### Which of the crystals of space group I-4m2 that contain sulfur has the wanted elastic constant C11

This section searches 12 crystals of space group I-4m2 that contain sulfur for one with an elastic constant C11 of 82.8 GPa. A deviation of 3.0 GPa is allowed. Each candidate is calculated separately with PBEsol in the unnamed plane-wave code. Earlier calculations give the formation energy for every candidate. We collect them in the following table.

```
candidate   formation energy (eV/atom)
Cd3Hg2SeS4                      -0.462
ZrHfSi2S8                       -1.071
Hg5Se2S3                        -0.200
ZnHg4S5                         -0.313
Zn5Se2S3                        -0.758
Al2CuAsS2                       -0.669
Zn3Be2SeS4                      -0.862
Mg2Zn3SeS4                      -1.006
Zn3Cd2SeS4                      -0.714
In2CuAsS2                       -0.376
MgZn4S5                         -0.941
Cd5TeSe2S2                      -0.546
```

Earlier results for crystals of space group I-4m2 that contain sulfur show a trend. Those with a higher formation energy mostly have a lower elastic constant C11. We use this to guide the choice. For the first run, I chose In2CuAsS2. Its calculated elastic constant C11 is 113.9 GPa. This result is too high. So the next candidate should have a higher formation energy. I chose Hg5Se2S3, with a formation energy of -0.200 eV/atom. It gives 83.3 GPa. This crystal meets the target. No further candidates need to be checked.